Searching among crystals that contain lutetium for a wanted band gap

I tried to identify which of 14 crystals that contain lutetium has a band gap matching 10.14 eV within 0.30 eV. For this I ran HSE06@PBE calculations in GPAW, one candidate at a time. Before these calculations, I had relaxed the crystal structures with PBEsol. The table below lists the mean atomic mass of each candidate, which was already known.

| candidate | structure | mean atomic mass (u) |
|---|---|---|
| Rb2LuYMg8Sb8 | C2/m | 80 |
| LuAlGa2S6 | R3 | 53 |
| LaLuO3 | P2_1/m | 72 |
| Cs2NaLuCl6 | Fm-3m | 68 |
| KLuF4 | R-3m | 48 |
| LuAlO3 | I4/mcm | 50 |
| LaLuAl2O6 | I-42m | 46 |
| LuAl2BiO6 | Fm-3m | 53 |
| LuSeF | R-3m | 91 |
| LuTa2AlO8 | Immm | 58 |
| LuTaO4 | Cmmm | 70 |
| Cs2LuAgI6 | Fm-3m | 131 |
| LiLuF4 | I4_1/a | 43 |
| RbLuS2 | R-3m | 81 |

For crystals that contain lutetium, earlier results suggest that the band gap is mostly smaller when the mean atomic mass is higher. I used this rule to pick candidates.

For Cs2LuAgI6, the first candidate, I got a band gap of 3.18 eV. Because the result was too low, I looked for a lower mean atomic mass and chose LuTaO4 at 70 u. I got 4.64 eV. The value was too low. I therefore picked LaLuAl2O6, with a lower mean atomic mass of 46 u, and got 5.62 eV. To bring the result up, I went to LiLuF4, which has a lower mean atomic mass (43 u). Its result was 10.29 eV. I took this crystal as the answer, having made four runs.